## Solution: choosing one of the crystals of space group Pna2_1 by its minimum direct gap

Here I look among 8 crystals of space group Pna2_1 for one with a minimum direct gap of 1.8 eV within 0.1 eV, calculating each candidate in turn with vdW-DF-cx in SIESTA 5.4.2.

I use the known mean atomic mass of the candidates, given in the following table.

```
candidate  mean atomic mass (u)
ZnSiN2                     30.4
ZnGeN2                     41.5
MgGeN2                     31.2
MgGeAs2                    61.7
MgSiP2                     28.6
MgSiN2                     20.1
MgSiAs2                    50.6
MgGeP2                     39.7
```

In earlier results for crystals of space group Pna2_1, the minimum direct gap is mostly smaller when the mean atomic mass is higher. This tells me which candidate to try.

My first choice is MgGeAs2, which gives 0.6 eV. Too low. I move to a lower mean atomic mass and choose MgSiAs2 (50.6 u), which gives 1.6 eV. The result is below the target. Next I try ZnGeN2, whose mean atomic mass is lower (41.5 u), and obtain 1.8 eV. This is the crystal I was looking for, found after three runs.